For Al2GaInO6 (Cm), we look for the biaxial strain in the (010) plane that gives a volume per atom of 11.31 Å³ (within 0.05 Å³). Calculations with PBEsol in VASP will tell us. We can only run the calculation at a fixed set of settings. These are -3, -1.5, 0, +1.5 and +3 %.

We start at 0 %. The result is 10.83 Å³. Physics tells us that stretching a crystal usually gives it more volume. The value is too low, so we step to +1.5 %. The result is 11.06 Å³. A linear estimate from the last two runs puts the target near +3.1 %. We take the closest setting we have, +3 %. The result is 11.31 Å³. The result lies within the tolerance. The search is over after three runs.